## Search over biaxial strain in the (001) plane for a chosen volume per atom of CaAg (Cmcm)

Aim of these runs: find the biaxial strain in the (001) plane at which the volume per atom of CaAg (Cmcm) comes to 27.705 Å³ within 0.020 Å³. Method: PBE, program: VASP 6.6.1. Runs are possible at -0.5, 0, +0.5 and +1 % only, so I have to work with those points.

At 0 % the first run gives 27.391 Å³. The last result is too low, and stretching a crystal usually gives it more volume. I therefore chose +1 % as the next setting. Result: 27.698 Å³. The result matches the target of 27.705 Å³ closely enough, so I end the search.